**Searching crystals that contain indium for a given effective hole mass**

Here's a search through 10 crystals that contain indium for an effective hole mass of 0.87 mₑ (tolerance 0.03 mₑ). Each effective hole mass is an optB88-vdW calculation in VASP 6.6.1, done one candidate at a time. Structural relaxation was done separately, with r2SCAN, before any of these values were calculated.

Here is the band gap for each candidate, taken from earlier calculations:

| candidate | structure | band gap (eV) |
|---|---|---|
| Li2GaInS4 | I-4 | 2.534 |
| AlIn2N3 | Immm | 0.974 |
| Li2In2SeS3 | C2 | 1.960 |
| ScAlIn2N4 | I-4m2 | 0.796 |
| ScAl4GaIn2O12 | P1 | 2.458 |
| Na2GaInS4 | I-4 | 2.232 |
| Ga2InP3 | P3m1 | 0.843 |
| K2GaInS4 | I-4 | 2.160 |
| AlIn3N4 | Pm | 0.406 |
| Ga3In2N5 | I-4m2 | 0.542 |

Among crystals that contain indium, the earlier data show band gap and effective hole mass mostly rising together: a larger band gap usually means a larger effective hole mass. The choice of candidates follows that. The first calculation is for AlIn3N4. It gives 0.19 mₑ. That's too low, so next is a crystal with a larger band gap: ScAlIn2N4, at 0.796 eV. It gives 0.85 mₑ. ScAlIn2N4 meets the target with 0.85 mₑ, against 0.87 mₑ, after two runs.